The question is which of 11 crystals of space group P1 has a volume per atom of 26.7 Å³, within 0.6 Å³. We calculate the volume per atom one candidate at a time, with r2SCAN in the unnamed code. The table below lists the known mean atomic mass of each candidate.

```
candidate	mean atomic mass (u)
ZnCd8Hg3Se10S2	100.84
Ta3VO10	53.84
YSc2Al2InN6	35.97
Si3GeSeN4O	30.79
Ge3SnSe2S6	57.24
PtSi3P2	56.88
GaInAg2TeSe3	95.60
SiGe2SnO8	35.00
YScSiGeO7	31.51
Si3SnO8	27.58
Li8SeS3O16	17.38
```

Earlier results for crystals of space group P1 show that those with a higher mean atomic mass mostly have a larger volume per atom, and this guides the choice. For Si3SnO8, the first candidate, the volume per atom is 18.9 Å³. Since the value is too low, we pick a candidate with a higher mean atomic mass. That is Ge3SnSe2S6, at 57.24 u, which yields 26.4 Å³. That matches the target of 26.7 Å³, so this crystal is the one sought.